Screening crystals of space group Immm by formation energy

The target is a formation energy of -2.0907 eV/atom, with a tolerance of 0.0800 eV/atom. There are 13 crystals of space group Immm to choose from. Each formation energy comes from a PBEsol calculation in VASP. Below is the mean atomic mass of each candidate, known before the search.

| candidate | mean atomic mass (u) |
|---|---|
| Sr2PdO3 | 54.9 |
| Hf3SiO8 | 57.6 |
| Sr2PdS3 | 63.0 |
| NiAsTe | 87.1 |
| Ba2SrCaO8 | 44.2 |
| Cd2HgF6 | 59.9 |
| Nb2NiSi2 | 60.1 |
| Hf3Ti2N5 | 70.1 |
| ZrNb4N5 | 53.3 |
| KNa3Br2O | 40.6 |
| InBi2N3 | 95.8 |
| Ca5Se4S | 54.8 |
| Ti2Pt | 96.9 |

The choice of candidate relies on earlier results for crystals of space group Immm. In those results, the formation energy is mostly higher where the mean atomic mass is higher.

1. The first crystal tried is InBi2N3, with a formation energy of 0.5060 eV/atom.
2. The value exceeds the target. The search moves to a lower mean atomic mass. Ca5Se4S has 54.8 u and gives -2.0708 eV/atom.

The search is complete after two runs. This crystal meets the target.